Which of 10 films with (001) faces has an electron affinity of 4.891 eV, within 0.100 eV? The electron affinity is calculated with LDA in SIESTA, one candidate at a time. Before these calculations, all structures had been relaxed with PBEsol.

Earlier calculations give the band gap of each candidate, listed below.

| candidate | crystal structure | film | band gap (eV) |
|---|---|---|---|
| YNbO4(001) | P2/c | 10.5 Å | 3.487 |
| PbTe(001) | rock salt | 9.6 Å | 0.780 |
| CrO2(001) | P4_2/mnm | 5.8 Å | 0.465 |
| PtP2(001) | Pa-3 | 5.7 Å | 0.484 |
| HfSO(001) | P2_13 | 5.6 Å | 2.499 |
| MgZnO2(001) | I4_1/amd | 6.4 Å | 1.535 |
| AlPO4(001) | P2_1 | 4.5 Å | 5.750 |
| BaTiAg2Se4(001) | I222 | 8.4 Å | 1.082 |
| Ba2ZnO3(001) | C2/c | 6.2 Å | 2.303 |
| Ag2CO3(001) | P2_1/m | 4.9 Å | 1.483 |

Earlier results for films with (001) faces show that those with a larger band gap mostly have a smaller electron affinity. This trend guides the choice of candidates, and it applies only to films with (001) faces.

1. The first candidate is HfSO(001), with an electron affinity of 3.324 eV.
2. Too low: the search moves to a smaller band gap, choosing PtP2(001) (0.484 eV). The result is 5.168 eV.
3. Drawing a straight line through the last two results gives a band gap near 0.787 eV. PbTe(001), with 0.780 eV, is the closest left and gives 3.945 eV.

Search ended without a match. The results so far and the search rule place the wanted crystal at a band gap between 0.484 eV and 0.780 eV, but none of the untried candidates falls in that range. The closest result was that of PtP2(001), at 5.168 eV.